At what pressure does the mean nearest-neighbour distance of ZrGeO4 (Cmmm) come to 1.9572 Å, to within 0.0010 Å? I looked for it with PW91, run in Quantum ESPRESSO. The runs are limited to 0, 1.5, 3, 4.5 and 6 GPa.

At 3 GPa, the first result is 1.9520 Å.

Right now the value is too low. Since pressure usually brings the atoms closer together, I moved to 1.5 GPa. The value there is 1.9572 Å. That is within the tolerance, so the search stops here.